The goal is a maximum zone-centre phonon frequency without LO shift of 211 cm⁻¹, with a tolerance of 20 cm⁻¹, among 15 crystals of four elements. We work through them one by one with PBE calculations in CP2K. So before starting, here is the mean nearest-neighbour distance of each candidate, as found in earlier calculations.

```
candidate   structure  mean nearest-neighbour distance (Å)
AlInAsP        Pmn2_1                                2.483
LiYSO            P3m1                                2.201
YSc2GaN4       I4/mmm                                2.197
CsLiICl           R3m                                3.115
AlGa2SbAs2      I-4m2                                2.540
CrCu2SnS4       I-42m                                2.325
ScBiTeO2         I4mm                                2.422
CaTiSO2        P4/mmm                                2.216
Ba2HfTiS6       Fm-3m                                2.645
YScInN3          P3m1                                2.334
LiCuHBr           R3m                                1.955
InBSbAs           R3m                                2.328
Ca2TaBiO6      P4/mmm                                2.229
MnZnSO           P3m1                                2.116
InBSbAs          Pmm2                                2.316
```

Earlier results for crystals of four elements show that those with a larger mean nearest-neighbour distance mostly have a lower maximum zone-centre phonon frequency without LO shift. That gives us a way to choose the next candidate. For the first run we take Ca2TaBiO6 and get 771 cm⁻¹. The result is above the target, so we pick a crystal with a larger mean nearest-neighbour distance, namely Ba2HfTiS6 at 2.645 Å, and get 435 cm⁻¹. Too high. We go to a larger mean nearest-neighbour distance and take CsLiICl, whose mean nearest-neighbour distance is 3.115 Å. That gives 219 cm⁻¹. Since the result is within the tolerance of the target value, this is the crystal we wanted.